## CdTe (zinc blende): search over biaxial strain in the (111) plane for a target mean nearest-neighbour distance

Aim of this series: the biaxial strain in the (111) plane giving CdTe (zinc blende) a mean nearest-neighbour distance of 2.8096 Å within 0.0005 Å, found from runs with PBEsol in SIESTA. Runs were possible only at 0, +1, +2 and +3 %.

A first calculation at 0 % gave 2.8017 Å.

The value so far was too low. Since stretching a crystal usually moves its atoms apart, the next run used +1 %, on the side this pointed to, and gave 2.8059 Å.

A straight line through the last two runs reached the target at about +1.9 %. The nearest available setting was +2 %, which gave 2.8095 Å.

This result was close enough to the target of 2.8096 Å, within the tolerance, and the search was finished.